Among 14 crystals of two elements, the workflow seeks one with a minimum optical phonon frequency within 5.00 cm⁻¹ of 50.03 cm⁻¹, calculating the minimum optical phonon frequency with rev-vdW-DF2 in CP2K for one candidate at a time.

The table lists the volume per atom for each candidate, taken from earlier calculations.

| candidate | structure | volume per atom (Å³) |
|---|---|---|
| TiW | P2_1/m | 16.0 |
| CsSr4 | R-3m | 60.2 |
| AuSn | NiAs type | 24.1 |
| SiGe7 | P-4m2 | 23.6 |
| TiPd3 | Cu3Au type | 14.9 |
| RuBi2 | Pnnm | 25.2 |
| B2Te5 | I4/m | 27.0 |
| NbC | P6_3/mmc | 13.3 |
| HfRh3 | Cu3Au type | 15.2 |
| SiGe3 | P-4m2 | 23.0 |
| TaGe2 | I4/mmm | 16.7 |
| Sn3N4 | I-43d | 15.4 |
| TiSn | P6_3/mmc | 27.4 |
| NiCu2 | I4/mmm | 11.4 |

Among crystals of two elements, earlier results show that a larger volume per atom mostly goes with a lower minimum optical phonon frequency. This guides the choice of candidates.

Starting with SiGe3, the result is 82.21 cm⁻¹.

Too high. A candidate with a larger volume per atom is next, B2Te5 (27.0 Å³), which gives 83.00 cm⁻¹.

The step to B2Te5 led away from the target, which shows that volume per atom is only a rough guide. The search proceeds. To lower the result, TiSn is tried, with a larger volume per atom of 27.4 Å³. It gives 47.22 cm⁻¹.

This is the crystal being looked for. The search ends after three runs.